We look for the share of In replaced by Al that gives GaIn3O6 (R3) a formation energy of -2.53 eV/atom, within 0.08 eV/atom. Each run is a PBEsol calculation in CP2K 2026.2. Runs were possible at a fixed set of settings only. These were 0, 33.3, 66.7 and 100 %.

A first calculation at 66.7 % gives -2.38 eV/atom.

The result is above the target. We need a second point to learn the direction. At 100 %, we get -2.79 eV/atom. The best the search can offer is 66.7 %, with -2.38 eV/atom. It is not within the tolerance. The target of -2.53 eV/atom lies between the results for the neighbouring settings 66.7 % and 100 %. On a straight line between those results, it would be reached at about 79 %.